We want to find, among 12 crystals of three elements, one whose effective hole mass is 2.2 mₑ to within 0.1 mₑ. Each candidate is calculated in turn with rSCAN in Quantum ESPRESSO. The geometries used here come from an earlier relaxation with r2SCAN. We begin from the band gap of each candidate, known from earlier calculations and shown in the table below.

```
candidate  structure  band gap (eV)
BaSrO4        P4/mmm            3.0
KAgCl2         P-3m1            3.1
ZrCdN2          P3m1            1.5
KTaO3            R-3            4.6
LaScO3          P3m1            4.0
Zr3HfS8         Amm2            1.1
ScBN2           P3m1            1.7
TiSi2O6           C2            4.9
CaZn3O4         Amm2            1.7
NaAgCl2         P3m1            2.5
Zn3CdO4         Amm2            0.7
BaAu2O2     I4_1/amd            2.0
```

The choice is guided by a trend seen in earlier results for crystals of three elements: a larger band gap mostly comes with a larger effective hole mass.

1. A first calculation for CaZn3O4 yields an effective hole mass of 0.8 mₑ.
2. The result is too low. Following the rule of thumb, we pick LaScO3, which has a larger band gap of 4.0 eV, and obtain 1.9 mₑ.
3. The last two results, taken along a straight line, point to a band gap of about 4.6 eV. Among those left, KTaO3 with 4.6 eV is nearest, and it gives 2.2 mₑ.

The result agrees with 2.2 mₑ within the tolerance, so this is the crystal that was sought.